### Y2Sc3In3N8 (Pmm2): setting the lattice parameter c by adjusting the share of In replaced by Al

The question was at which share of In replaced by Al the lattice parameter c of Y2Sc3In3N8 (Pmm2) reaches 12.6164 Å, to within 0.0300 Å. I've tried to answer it with PBE calculations in the unnamed code. We can run at 0, 33.3, 66.7 and 100 %, but not at anything in between or beyond those.

A first calculation at 33.3 % came out at 13.0322 Å. Too high, then, though from one point there's no telling which way to go. I therefore did a second run at 66.7 %, which came out at 12.7979 Å.

Going by a straight line through the two most recent runs, the target should lie near 93 %. I used the nearest available setting, 100 %, which gave 12.5966 Å. That falls within the tolerance, so no further runs were needed.